At which biaxial strain in the (001) plane does the density of BaSrTi2O6 (P4/mmm) reach 5.471 g/cm³, within 0.006 g/cm³? Answered by rigid-ion Morse calculations in LAMMPS. Settings other than -0.8, 0, +0.8 and +1.6 % cannot be run.

The first setting, 0 %, gives 5.558 g/cm³. The value is too high. Since stretching a crystal usually lowers its density, the next setting is +1.6 %, which gives 5.472 g/cm³. This lies within tolerance. No further runs are needed.